To find the share of Se replaced by S for which the lattice parameter a of GeSb2Te3Se (single layer) is 4.2061 Å (within 0.0020 Å), I ran a series of PET-OMat-S calculations in UPET 0.3.1. Only 0, 33.3, 66.7 and 100 % can be used as settings.

At 100 %, the first calculation yields 4.1783 Å.

The value from the first run, taken at an end of the range, was too low. The settings left to try all lie on the same side of it. Of these, 33.3 % is next, with a result of 4.2068 Å.

This is within the tolerance of the target, so I stopped the search here.

Interpolated between the calculated points, the setting for exactly 4.2061 Å is roughly 34.9 %.